Here it is shown how one of 11 crystals of two elements can be found with a Debye temperature within 10.00 K of 130.69 K. Each calculation is made with PET-OMat-S in UPET 0.3.1 and covers a single candidate.

The volume per atom of each candidate is known from earlier calculations and is listed in the following table.

| candidate | volume per atom (Å³) |
|---|---|
| KBi2 (cubic Laves) | 36.8 |
| Cu3Bi (Pmmn) | 16.4 |
| ScCu (CsCl type) | 17.2 |
| Cd2Pt (antifluorite) | 22.5 |
| Ge3Pb (P6_3mc) | 28.7 |
| Ge3C (P-4m2) | 17.4 |
| CoNi5 (C2/m) | 10.8 |
| LiCu2 (CdI2 type) | 12.2 |
| NiW3 (Cu3Au type) | 14.9 |
| Ta2Cu (P4/mmm) | 18.1 |
| SrCo2 (cubic Laves) | 17.3 |

Earlier results for crystals of two elements show that those with a larger volume per atom mostly have a lower Debye temperature. This is used to guide the choice of the next candidate. A value of 341.44 K is obtained for ScCu, the first candidate. The value is too high. The next candidate is therefore KBi2, whose volume per atom of 36.8 Å³ is larger, and 131.55 K is found for it. With this crystal the target is reached, so no further candidates need to be calculated.